The search concerns YNiC2 (Amm2): which biaxial strain in the (001) plane gives a volume per atom of 11.624 Å³, within 0.020 Å³? It is carried out with r2SCAN in GPAW. Runs are restricted to the settings -3, -2, -1 and 0 %.

The first run is made at 0 %. Result: 12.108 Å³. So far the result is too high. It is known that stretching a crystal usually gives it more volume. The next setting was therefore −2 %, which gave 11.794 Å³.

The last two runs, joined by a straight line, point to about −3.1 %. At −3 %, the nearest available, 11.638 Å³ is obtained. With this, the target of 11.624 Å³ is matched within the tolerance. The search ends here.